Task: determine the strain along [010] under uniaxial stress for which the mean nearest-neighbour distance of Co4NiSi10 (C2/m) equals 2.3033 Å to within 0.0005 Å, using PBE calculations in the unnamed plane-wave code. We may carry out runs at -3.6, -2.4, -1.2 and 0 % and at no intermediate or additional settings.

Run 1 at -2.4 %: 2.3056 Å. At present the value is too high. It is known that stretching a crystal usually moves its atoms apart, so the search moves to -3.6 %. This gives 2.3030 Å. That lies within the tolerance, and the search is complete after two runs.